## Finding the biaxial strain in the (100) plane that gives MgZn7O8 (Cm) a target volume per atom

Calculations with r2SCAN in VASP are used to find out at which biaxial strain in the (100) plane the volume per atom of MgZn7O8 (Cm) equals 11.72 Å³, to within 0.01 Å³. Calculations are possible at -1.6, -0.8, 0, +0.8 and +1.6 %. Settings in between these values are not covered.

A first run is made at 0 %. It gives 11.87 Å³.

Because stretching a crystal usually gives it more volume, and the value so far is too high, the workflow moves to -0.8 %. This run gives 11.80 Å³.

The last two results define a straight line that reaches the target at about -1.71 %. Since the closest setting available is -1.6 %, the next run uses it and gives 11.72 Å³.

This value matches 11.72 Å³ within the tolerance, which ends the search.